## Which of the crystals that contain titanium has the shear modulus we want

The task is to find, among 10 crystals that contain titanium, a crystal with a shear modulus of 135 GPa, to within 4 GPa, calculating one candidate at a time with PET-OMat-S in UPET.

To start with, this is the volume per atom of each candidate from earlier calculations:

<table>
<tr><th>candidate</th><th>volume per atom (Å³)</th></tr>
<tr><td>TiTaSi3Ge (C2)</td><td>14.9</td></tr>
<tr><td>TiPd5 (F-43m)</td><td>16.1</td></tr>
<tr><td>Ti3V3C2N4 (C2/m)</td><td>9.4</td></tr>
<tr><td>HfTi2SnO8 (P2)</td><td>13.0</td></tr>
<tr><td>Ti3Mo5 (Im-3m)</td><td>15.7</td></tr>
<tr><td>Ti2ZnPd (P4mm)</td><td>15.7</td></tr>
<tr><td>TiCo4W (F-43m)</td><td>12.1</td></tr>
<tr><td>TiNiSi4 (F222)</td><td>13.3</td></tr>
<tr><td>Zr3Hf2TiN4 (Cm)</td><td>13.9</td></tr>
<tr><td>TiSnS4 (P-4m2)</td><td>22.3</td></tr>
</table>

Earlier results for crystals that contain titanium show that a larger volume per atom mostly goes with a lower shear modulus, and we use that to pick the next candidate.

1. We start with Ti3Mo5, and its shear modulus comes out as 13 GPa.
2. We're below the target, so we pick TiCo4W, whose volume per atom of 12.1 Å³ is smaller. That gives 120 GPa.
3. The value is too low. The next choice is therefore Ti3V3C2N4, which has a smaller volume per atom of 9.4 Å³, and its result is 147 GPa.

If you put the results up on the board next to the rule that guided the search, they say the volume per atom of the crystal we are looking for ought to lie between 9.4 Å³ and 12.1 Å³. When we check the candidates we have not tried yet, though, none of them lands in that range. The nearest result was 147 GPa, which came from Ti3V3C2N4.